In this exercise, the defect formation energy of 9 hydrogen interstitials is calculated one at a time with r2SCAN in VASP until one comes within 0.1 eV of 3.7 eV. Earlier calculations give the maximum shift of a host atom of each candidate, listed in the table below.

| candidate | crystal structure | defect | max. shift of a host atom (Å) |
|---|---|---|---|
| In2Ni | antifluorite | H interstitial, cell of 25 atoms | 0.092 |
| Ti5SiN8 | I-4 | H interstitial, cell of 29 atoms | 0.121 |
| Cr3B2 | P4/mbm | H interstitial, cell of 31 atoms | 0.226 |
| CaN2 | I4/mmm | H interstitial, cell of 25 atoms | 0.158 |
| In4SbP3 | P-43m | H interstitial, cell of 33 atoms | 0.589 |
| Al2GaIn3N6 | P3m1 | H interstitial, cell of 37 atoms | 0.499 |
| Mo3Si | Pm-3n | H interstitial, cell of 33 atoms | 0.116 |
| BeSiN2 | I-42d | H interstitial, cell of 33 atoms | 0.622 |
| SiC | P3m1 | H interstitial, cell of 41 atoms | 0.137 |

Among hydrogen interstitials, earlier results show that a larger maximum shift of a host atom mostly goes with a higher defect formation energy. We use this to choose the next candidate. As a first candidate, the H interstitial in In4SbP3 gives 1.4 eV. With the value below the target, the H interstitial in BeSiN2 is chosen for its larger maximum shift of a host atom of 0.622 Å. It yields 3.6 eV. Here the search ends, since this is the crystal we wanted.